**Choosing the shear strain between [110] and [001] that gives KNbO3 (P4mm) a target mean nearest-neighbour distance**

The task: find the shear strain between [110] and [001] at which KNbO3 (P4mm) has a mean nearest-neighbour distance of 2.063 Å, give or take 0.002 Å. Each trial is a PBEsol calculation run in Quantum ESPRESSO. For this exercise, a calculation can be done at 0, +1.8, +3.6 and +5.4 %, but not in between or beyond these values.

We start at 0 %. The result is 2.096 Å. We began at one end of the range and got a value above the target. The search can only continue in one direction now. Trying +1.8 % gives 2.069 Å. We moved in the right direction, just not far enough. The next run, at +3.6 %, gives 2.066 Å. A linear estimate from the last two runs puts the target at roughly +5.4 %. The nearest setting we can use is +5.4 %, which gives 2.062 Å. This is within the tolerance. The answer is +5.4 %, with 2.062 Å, found after four runs.

For reference, here are all the runs from this exercise, in the order they were carried out.

```
strain (%)  mean nearest-neighbour distance (Å)
0                                         2.096
1.8                                       2.069
3.6                                       2.066
5.4                                       2.062
```